We look for the biaxial strain in the (0001) plane at which Zn7Se3S4 (R3m) has an in-plane stress of -3.6 GPa. A difference of 0.4 GPa is allowed. The runs use PBEsol in VASP. We can only run the calculation at -2.4, -1.2, +1.2 and +2.4 %. No other settings are available.

The first run, at -1.2 %, gives -1.8 GPa.

With the value too high, and knowing that more stretching needs more tensile stress, we choose -2.4 %. This run gives -3.7 GPa.

This is close enough to -3.6 GPa. The search ends after two runs.